The task is to find, among 12 crystals with the half-Heusler structure, one whose minimum direct gap equals 0.423 eV to within 0.080 eV. Candidates are calculated one after another with PBEsol, using GPAW. The atomic positions and cell shapes come from a prior relaxation at the r2SCAN level.

The candidates are listed below together with their mean atomic mass, which is known beforehand.

```
candidate  mean atomic mass (u)
YPtSb                     135.2
TiRuTe                     92.2
LiMgN                      15.1
LiMgAs                     35.4
LiMgP                      20.7
TiCoSb                     76.2
TiCoBi                    105.3
TiRhAs                     75.2
HfRhAs                    118.8
ZrCoSb                     90.6
ZrRhAs                     89.7
HfNiSn                    118.6
```

For crystals with the half-Heusler structure, earlier work suggests a general tendency: where the mean atomic mass is higher, the minimum direct gap is mostly smaller. The search makes use of this.

Beginning with LiMgN, the minimum direct gap is found to be 2.418 eV. The result exceeds the target, and the search turns to a higher mean atomic mass. The choice is YPtSb, at 135.2 u, which yields 0.238 eV. The target should lie near a mean atomic mass of 125.0 u, by a straight line through the last two results. HfRhAs has 118.8 u, the nearest value left. The calculation gives 0.386 eV. This crystal fulfils the requirement, and no further candidates need to be examined.